Which of 11 crystals that contain yttrium has a reflectance at 589 nm of 29.6 %, within 2.0 %? The reflectance at 589 nm is calculated with PBEsol in GPAW, one candidate at a time.

The table below shows each candidate's band gap, as found in earlier calculations.

| candidate | structure | band gap (eV) |
|---|---|---|
| Lu5YAl2N2 | I4/mmm | 0.000 |
| LuYO3 | Pnma | 4.230 |
| LaYO3 | cubic perovskite | 2.056 |
| LaYAl2O6 | P4/mmm | 3.088 |
| Y2Se3 | P-3m1 | 1.014 |
| LuY2AlN | P4/mmm | 0.000 |
| Y2TaNbO8 | P2 | 3.541 |
| Y3AlN | Pm-3m | 0.000 |
| LaLu2YO6 | Pmn2_1 | 4.412 |
| YCuS2 | P-4m2 | 1.222 |
| Lu2YAlN | P4/mmm | 0.000 |

Among crystals that contain yttrium, a larger band gap has mostly gone with a lower reflectance at 589 nm in earlier results. That is used here to pick candidates.

First up is LuY2AlN, which gives 58.0 %. That is too high, so a crystal with a larger band gap is next: LaYO3, whose band gap is 2.056 eV. It gives 20.3 %. By a straight line through the two latest points, the target corresponds to a band gap of about 1.549 eV. We pick YCuS2, at 1.222 eV, and get 32.5 %. Result: no crystal found. The expected band gap is somewhere between 1.222 eV and 2.056 eV, going by the data so far and the rule used to pick candidates. No untried candidate lies in that interval. For reference, the closest value came from YCuS2: 32.5 %.